## GeO2 (rutile): setting the volume per atom through the choice of pressure

Which pressure brings the volume per atom of GeO2 (rutile) to 9.321 Å³, within 0.010 Å³? Calculations with PBEsol in Quantum ESPRESSO can answer this. It should be said that the calculations are restricted to 0, 1.5, 3 and 6 GPa.

At 0 GPa, the calculation gives 9.440 Å³.

At this point the result is too high. It is known that pressure lowers the volume per atom, so the search moves to 1.5 GPa. This gives 9.379 Å³.

Drawing a straight line through the two most recent points puts the target near 2.9 GPa, so the next run is at 3 GPa, the closest setting available, and it yields 9.319 Å³.

This meets the target within the tolerance. The search is complete after three runs.